This search fixes the share of Al replaced by Sn for which AlCu (C2/m) reaches a lattice parameter b of 4.1970 Å, give or take 0.0010 Å. Calculations: SevenNet-0, SevenNet. We can run the calculations only at 0, 6.67, 10 and 20 %.

We start at 10 % and get 4.1932 Å. Too low so far, and the direction is unclear from a single run. We add a run at 0 %: 4.1316 Å. Wrong direction. The next run at 20 %, on the opposite side, gives 4.2001 Å. No setting meets the target. The neighbouring settings 10 % and 20 % bracket 4.1970 Å, yet both miss the tolerance. 20 % comes closest at 4.2001 Å, and linear interpolation puts the target near 15.5 %.

All runs so far appear here in order:

| share replaced (%) | b (Å) |
|---|---|
| 10 | 4.1932 |
| 0 | 4.1316 |
| 20 | 4.2001 |